Our aim is a crystal with a bulk modulus of 100 GPa, within 5 GPa, among 15 crystals that contain oxygen. We calculate candidates one after the other with PBE in Quantum ESPRESSO 7.5.

For each candidate, the formation energy is already known from earlier calculations:

```
candidate	structure	formation energy (eV/atom)
BaZrO3	cubic perovskite	-3.289
LaOF	half-Heusler	-3.813
PbSbAsO6	P312	-1.269
AlInCdO4	R3m	-1.851
Ca3SnO	Pm-3m	-1.629
BaTiSnPbO6	Imm2	-2.185
Ca6SnPbO2	Fm-3m	-1.595
SrMoGeO6	P312	-2.126
ZnCd3O4	P-43m	-1.074
HfO2	fluorite	-3.396
BiVO4	Cmmm	-1.625
Li2AlGaO4	C2/m	-2.314
ScAlO3	R3c	-3.212
Ga2MoO6	P4_2/mnm	-1.764
Sr4Sb2O	I4/mmm	-1.586
```

Earlier results for crystals that contain oxygen show that those with a higher formation energy mostly have a lower bulk modulus, and this guides the choice.

The search begins with AlInCdO4. Its bulk modulus is 144 GPa.

The result is too high, so we move to a crystal with a higher formation energy: PbSbAsO6, with −1.269 eV/atom. It gives 100 GPa.

With this result the crystal matches 100 GPa, and the search stops after two runs.